This section concerns the share of Ca replaced by Sr needed for the lattice parameter a of Ca (fcc) to reach 5.9225 Å, within a tolerance of 0.0200 Å. I ran PET-OMAD-S calculations in UPET 0.3.1 at successive settings. Calculations can be carried out only at the following settings: 0, 25, 50, 75 and 100 %.

I began at 50 % and obtained 5.6839 Å. With the result below the target and no direction yet known, I tried 100 % next, which gave 5.9239 Å. The result agrees with the target within the tolerance, and the search was complete after two runs. From the runs performed, I estimate that exactly 5.9225 Å corresponds to about 99.7 %.